# A search among crystals of space group P4/mmm for a given elastic constant C11: progress report

This search covers 9 crystals of space group P4/mmm. The aim is an elastic constant C11 of 494 GPa, with a tolerance of 9 GPa, and the elastic constant C11 is computed with PBEsol in the unnamed plane-wave code for one candidate at a time.

Previous calculations supply the volume per atom of each candidate. They are summarised in the following table.

| candidate | volume per atom (Å³) |
|---|---|
| Al3Ni2Rh | 12.229 |
| TaIr | 15.617 |
| Ba2NbGaO6 | 13.083 |
| TaRh | 15.376 |
| TaPt | 15.874 |
| Al3Cu2Rh | 13.004 |
| AlInIr6 | 14.596 |
| AlInPt6 | 15.234 |
| Al3RhIr2 | 13.274 |

We let earlier results guide the search. For crystals of space group P4/mmm, those with a larger volume per atom have mostly shown a higher elastic constant C11.

1. The first candidate is TaRh, and its elastic constant C11 comes out as 428 GPa.
2. The result is below the target, which points to a crystal with a larger volume per atom. Next is TaPt (15.874 Å³), giving 504 GPa.
3. A straight line through the last two results puts the target at a volume per atom of about 15.808 Å³. Of the remaining candidates, TaIr (15.617 Å³) comes nearest, and it gives 490 GPa.

This crystal meets the target within the tolerance, so no further candidates were needed after three runs.